Goal: a density of 6.578 g/cm³ for Ti3WTe3Se5 (P3m1), within 0.010 g/cm³, by adjusting the pressure. Calculations: rVV10, the unnamed code. Runs are possible at 0, 0.5, 1 and 2 GPa and at no other settings.

Starting at 0 GPa, I get 6.283 g/cm³. The result so far is too low. Since pressure raises the density, I moved to 0.5 GPa, which gives 6.369 g/cm³.

The linear estimate from the last two points is about 1.72 GPa. I ran the closest available setting, 2 GPa, and got 6.583 g/cm³. That is within the tolerance, so the search ends here.